Calculations with MS2 in GPAW 26.7.0 were made, one candidate at a time, to find which of 13 crystals that contain aluminium reached an effective hole mass of 0.64 mₑ, within 0.02 mₑ. These calculations were based on structures that had earlier been relaxed with PBEsol. Before the search, the minimum direct gap of every candidate was available from earlier work, and these values were tabulated as follows.

```
candidate      structure  minimum direct gap (eV)
Al2B2PN3              Pm                     1.97
ScAlGaN3            P3m1                     2.42
Al2GaInSbAsP2         Pm                     0.69
Ga3AlAs4            Pmm2                     1.31
Al3SbAsP            P3m1                     1.27
Al3AsP2             P3m1                     2.86
AlBBiAs              R3m                     0.60
AlGaIn2S6             R3                     1.62
Al4SbAs2P             Pm                     1.33
AlGa2As3              Cm                     1.24
AlB3N4             P-43m                     4.05
Al5InAs6            P3m1                     1.60
Al2AsP               R3m                     2.60
```

Among crystals that contain aluminium, earlier results had shown that a larger minimum direct gap was mostly accompanied by a larger effective hole mass. I used this to choose the next candidate.

First, Ga3AlAs4 was calculated, with a result of 0.16 mₑ.

Since the result was too low, the next candidate was chosen with a larger minimum direct gap. This was Al3AsP2 (2.86 eV), which gave 0.35 mₑ.

To bring the value up, the search moved to a larger minimum direct gap: AlB3N4, with 4.05 eV, gave 0.65 mₑ.

This was the crystal that had been sought, and the search ended there.